Calculations with MACE-MPA-0 in MACE determine the biaxial strain in the (11-20) plane at which the mean nearest-neighbour distance of AlBP2 (R3m) comes to 2.084 Å, within 0.001 Å. Runs can be performed at -1.5, -1, -0.5 and 0 % and at no other setting.

A first run at −1.5 % yields 2.067 Å. The current value is too low. It is known that stretching a crystal usually moves its atoms apart, so the search moves to −0.5 % and obtains 2.077 Å. By a straight line through the last two results, the target lies at about +0.20 %. Run at the nearest setting, 0 %: 2.083 Å. The result is within the tolerance, so the search stops here, after three runs.

The following table collects each run described, in chronological order.

```json
[
  {"strain (%)": -1.5, "mean nearest-neighbour distance (Å)": 2.067},
  {"strain (%)": -0.5, "mean nearest-neighbour distance (Å)": 2.077},
  {"strain (%)": 0, "mean nearest-neighbour distance (Å)": 2.083}
]
```